For Ga2TeS (P-6m2), the question is which biaxial strain in the (0001) plane gives a maximum zone-centre phonon frequency without LO shift of 302.1 cm⁻¹, with a tolerance of 0.8 cm⁻¹. The runs use PBE+D3(BJ) in VASP. Calculations are available only at -1.5, -0.75, 0 and +0.75 %.

A first run at 0 % yields 307.9 cm⁻¹. As the value exceeds the target and the direction is not yet known, the next run is at -0.75 %. It gives 313.6 cm⁻¹.

The last two runs, joined by a straight line, point to about +0.76 %. The nearest setting on offer is +0.75 %. It gives 302.4 cm⁻¹. The result is within the tolerance, and with that the search is complete after three runs.